**Finding the pressure at which GaAs (zinc blende) reaches a target Grüneisen parameter**

The question here is at which pressure the Grüneisen parameter of GaAs (zinc blende) reaches 0.737, within 0.020. Calculations with PBEsol in VASP are used to answer it. Within this work, runs are possible at 0, 2, 4 and 8 GPa and at no other settings.

The first run, at 4 GPa, gives 0.583. One run does not reveal in which direction a higher value lies, so a second run is made at 2 GPa. The result is 0.668. A straight line through the last two runs reaches the target at about 0.4 GPa. The nearest available setting is 0 GPa, and it gives 0.743. The tolerance is satisfied at this point, which concludes the search.